The task is to determine the biaxial strain in the (0001) plane that brings the volume per atom of Ti3SiC2 (P6_3/mmc) to 11.90 Å³ within 0.02 Å³. All runs use PBEsol in GPAW 26.7.0. The set of permitted settings is 0, +0.8, +1.6 and +2.4 %. Runs outside this set are not possible.

The first run, at +2.4 %, gives 12.18 Å³.
The current value is too high. Since stretching a crystal usually gives it more volume, the next run uses +1.6 %. It gives 12.04 Å³.
From a straight line through the two latest results, the target falls at roughly +0.80 %. The closest available setting is +0.8 %. It yields 11.91 Å³.
This satisfies the tolerance, so no further runs are needed. Total: three runs.